### Finding the biaxial strain in the (001) plane that gives SrTiO3 (cubic perovskite) the wanted volume per atom

Here we search for the biaxial strain in the (001) plane that gives SrTiO3 (cubic perovskite) a volume per atom of 11.99 Å³, within 0.03 Å³. Each run is a calculation with PBE in Quantum ESPRESSO. Only the settings -1, 0, +1 and +2 % can be used for the runs, so we have to pick from this list.

For a start, we try +2 %, which gives 12.50 Å³.

Our result is too high, so we need to move the setting. We know that stretching a crystal usually gives it more volume. That points us to 0 %, which gives 12.16 Å³.

With a straight line through the two latest results, we expect the target near -1.0 %. The nearest setting we have is -1 %, and there we get 12.00 Å³.

We have hit the target of 11.99 Å³ closely enough, so no more runs are needed. In total the search took three runs.